Which of these 12 films that contain aluminium has an electron affinity of 3.87 eV, to within 0.06 eV? We find out by calculating candidates one after another with r2SCAN in GPAW. We already have the band gap of every candidate from earlier calculations. The table sums it up.

```
candidate        crystal structure    film  band gap (eV)
AlIn2As3(010)                 Imm2  12.6 Å            1.3
AlSb(110)              zinc blende   6.6 Å            0.3
Al4GaSb5(010)                 Imm2  10.9 Å            0.8
AlGa2SbAs2(100)              I-4m2   6.2 Å            0.3
Ga3AlAs4(11-20)               P3m1   6.0 Å            1.2
AlGa2Sb3(100)                 Imm2   8.7 Å            0.9
AlIn2SbAs2(100)               Imm2   6.5 Å            0.5
Al2SbP(11-20)                  R3m  12.4 Å            0.9
AlIn2SbP2(010)                Imm2   8.6 Å            0.9
SrAlSnH(11-20)                P3m1   4.5 Å            0.5
AlGaSbAs(11-20)               P3m1   8.4 Å            1.4
MgAl2C2(10-11)               P-3m1  10.5 Å            1.9
```

Earlier work on films that contain aluminium gives a useful rule of thumb: larger band gap, mostly smaller electron affinity. That is what steers the next pick. For the first candidate, AlIn2SbP2(010), the electron affinity is 3.96 eV. That is too high, so we move to a crystal with a larger band gap: Ga3AlAs4(11-20), at 1.2 eV. It gives 4.44 eV. Ga3AlAs4(11-20) moved us further from the target, contrary to the rule of thumb. So band gap alone does not decide it, and we continue. Since the value is too high, we try AlGaSbAs(11-20), which has a larger band gap of 1.4 eV. Result: 3.93 eV. That matches the target of 3.87 eV, and the search ends with this crystal.